### Finding the biaxial strain in the (0001) plane that gives Bi2Te2Se (R-3m) a set maximum zone-centre phonon frequency without LO shift

We sought the biaxial strain in the (0001) plane at which the maximum zone-centre phonon frequency without LO shift of Bi2Te2Se (R-3m) reached 148.72 cm⁻¹ to within 0.40 cm⁻¹, using SevenNet-0+D3(BJ) calculations in SevenNet 0.13.0. The available runs covered -4.5, -3, -1.5 and 0 % and no other settings.

At -3 %, the first result was 151.39 cm⁻¹.

The result exceeded the target. To find the direction, a second run followed at -1.5 %, which gave 148.73 cm⁻¹.

This met the target of 148.72 cm⁻¹ within the tolerance after two runs in total.